The aim is to identify, among 9 crystals that contain sulfur, a crystal with a band gap of 0.5 eV within 0.1 eV, calculating the band gap of one candidate after another with HSE06+D4 in the unnamed code. Before these calculations, each structure was relaxed with PBEsol. For each candidate, the table gives the mean atomic mass, which is known in advance.

\begin{tabular}{lr}
\hline
candidate & mean atomic mass (u) \\
\hline
Cu3PSe2S2 (C2) & 55.5 \\
Cu2S (Pn-3m) & 53.1 \\
LiCuS (P4\_2/mmc) & 34.2 \\
Li2S (Pn-3m) & 15.3 \\
ZnS (R3m) & 48.7 \\
Ag2S (Pn-3m) & 82.6 \\
In2S (Pn-3m) & 87.2 \\
ZnGa2S4 (I-42m) & 47.6 \\
In2CS (P3m1) & 68.4 \\
\hline
\end{tabular}

The choice is guided by earlier results for crystals that contain sulfur, in which the band gap mostly falls as the mean atomic mass rises.

The search opens with Li2S, for which the result is 3.9 eV.

To bring the result down, a crystal with a higher mean atomic mass is needed, and In2CS, with a mean atomic mass of 68.4 u, gives 0.5 eV.

This result lies within the tolerance, and the crystal is the one sought.